SiGe2P3 (single layer): setting the electron affinity by varying the biaxial strain in its plane

An electron affinity of 4.17 eV, within 0.02 eV, is targeted for SiGe2P3 (single layer) by varying the biaxial strain in its plane. All runs were made in CP2K 2026.2 with PBE+D3(BJ). All structures were relaxed with PBE before these calculations were carried out. Calculations can be carried out at 0, +1.5, +3 and +4.5 % only.

Starting at +3 %, the result is 4.32 eV. Because the value lies above the target and the direction is unknown after one run, a run at 0 % followed. It gives 4.03 eV. From a straight line through the two most recent results, the target should be met near +1.4 %. The run was made at +1.5 %, the nearest possible setting, giving 4.18 eV. This falls within the tolerance, so the search is complete after three runs.